We searched among 8 crystals of space group Cmc2_1 for one with a Young's modulus of 445.9 GPa, within 20.0 GPa, calculating the Young's modulus of one candidate at a time with PET-OMat-S in UPET.

The volume per atom of each candidate was already known from earlier calculations and is listed below.

| candidate | volume per atom (Å³) |
|---|---|
| TaNbN2 | 11.033 |
| Sr2ZnAsP | 26.719 |
| Pd4Si3Ge | 15.467 |
| CrMo2N3 | 9.543 |
| Ag2SiTe3 | 31.290 |
| ZrTi3Si4 | 15.728 |
| Li2La2Si2Sn | 22.867 |
| B3P2N | 9.570 |

Among crystals of space group Cmc2_1, earlier results showed that the Young's modulus was mostly lower where the volume per atom was larger. The search followed this trend. We began with Ag2SiTe3 and obtained 34.4 GPa. The value lay below the target, so the search moved to a smaller volume per atom. For ZrTi3Si4, with 15.728 Å³, the calculation gave 221.7 GPa. Since the value was below the target, the search moved to a smaller volume per atom with CrMo2N3, at 9.543 Å³, which gave 442.0 GPa. This crystal met the target within the tolerance, and the search ended after three runs.